# ZrB2 (P6/mmm): lattice parameter c as controlled by share of Zr replaced by Ta

The aim is to find the share of Zr replaced by Ta at which ZrB2 (P6/mmm) has a lattice parameter c of 3.4251 Å (tolerance 0.0100 Å). Calculations were run with PET-OMAD-S in UPET. The available settings are limited to 0, 33.3, 66.7 and 100 %.

The first run, at 0 %, gives 3.5052 Å.
The first run used a setting at one end of the available range, and its value was too high. Only settings on one side therefore remain, and the next is 66.7 %, which gives 3.3535 Å.
A straight line through the last two runs reaches the target at about 35 %. The nearest available setting is 33.3 %, which gives 3.4274 Å.
That lies close enough to 3.4251 Å, and the search stops after three runs.